**Biaxial strain in the (001) plane as a means of setting the band gap of HfSiO4 (Cmmm)**

This page records a search for the biaxial strain in the (001) plane that brings the band gap of HfSiO4 (Cmmm) to 2.55 eV (tolerance 0.01 eV), using r2SCAN+rVV10 as implemented in VASP 6.6.1. The crystal structures used here had previously been relaxed with PBE. Results can be obtained at -3, -2, -1 and 0 %, but not at intermediate or further settings.

The first run, at 0 %, gives 2.39 eV.

With the first run at the outermost setting and its value too low, only settings on the opposite side are left to consider. The next run, at −1 %, gives 2.47 eV.

A straight line through the last two runs reaches the target at about −2.0 %. The nearest available setting, −2 %, gives 2.55 eV.

As this lies within the tolerance around the target value, 2.55 eV, the search stops here after three runs.